We want to find, among 14 hafnium-doped crystals, one with a change in volume per atom of -3.4 % (within 0.1 %). Each candidate is calculated in turn using PBEsol in GPAW. The distance to the site's neighbours values below come from earlier calculations, one for each candidate.

```json
[
  {"candidate": "Ti", "crystal structure": "hcp", "defect": "Hf-doped, +1.6% biaxial strain in the (0001) plane, cell of 36 atoms", "mean distance to neighbours (Å)": 2.932},
  {"candidate": "TiSi2O6", "crystal structure": "C222", "defect": "Hf-doped, cell of 36 atoms", "mean distance to neighbours (Å)": 1.937},
  {"candidate": "TaNbCo4", "crystal structure": "F-43m", "defect": "Hf-doped, cell of 24 atoms", "mean distance to neighbours (Å)": 2.822},
  {"candidate": "ZrTiC2", "crystal structure": "R-3m", "defect": "Hf-doped, cell of 28 atoms", "mean distance to neighbours (Å)": 2.258},
  {"candidate": "Na5Li3", "crystal structure": "Im-3m", "defect": "Hf-doped, cell of 32 atoms", "mean distance to neighbours (Å)": 3.361},
  {"candidate": "YVO4", "crystal structure": "I4_1/amd", "defect": "Hf-doped, cell of 36 atoms", "mean distance to neighbours (Å)": 1.927},
  {"candidate": "TiNbAlC", "crystal structure": "P-3m1", "defect": "Hf-doped, cell of 32 atoms", "mean distance to neighbours (Å)": 2.218},
  {"candidate": "Y2ScInN4", "crystal structure": "R-3m", "defect": "Hf-doped, cell of 32 atoms", "mean distance to neighbours (Å)": 2.271},
  {"candidate": "TaNbVC3", "crystal structure": "P3m1", "defect": "Hf-doped, cell of 24 atoms", "mean distance to neighbours (Å)": 2.244},
  {"candidate": "Ti2CS", "crystal structure": "P6_3/mmc", "defect": "Hf-doped, cell of 32 atoms", "mean distance to neighbours (Å)": 2.221},
  {"candidate": "TiC", "crystal structure": "rock salt", "defect": "Hf-doped, cell of 32 atoms", "mean distance to neighbours (Å)": 2.211},
  {"candidate": "Ge3N4", "crystal structure": "I-43d", "defect": "Hf-doped, cell of 28 atoms", "mean distance to neighbours (Å)": 2.026},
  {"candidate": "ZnCu", "crystal structure": "R-3m", "defect": "Hf-doped, +1.5% biaxial strain in the (111) plane, cell of 32 atoms", "mean distance to neighbours (Å)": 2.648},
  {"candidate": "PbTe", "crystal structure": "rock salt", "defect": "Hf-doped, cell of 32 atoms", "mean distance to neighbours (Å)": 2.930}
]
```

Among hafnium-doped crystals, the earlier results show a trend: a larger distance to the site's neighbours mostly comes with a smaller change in volume per atom. This tells us where to look.

The first candidate is Hf-doped PbTe, with a change in volume per atom of -1.1 %. Since the result is too high, I moved to a crystal with a larger distance to the site's neighbours, namely Hf-doped Na5Li3 (3.361 Å), which gives -3.4 %. That is within tolerance, so this crystal is the answer to the search.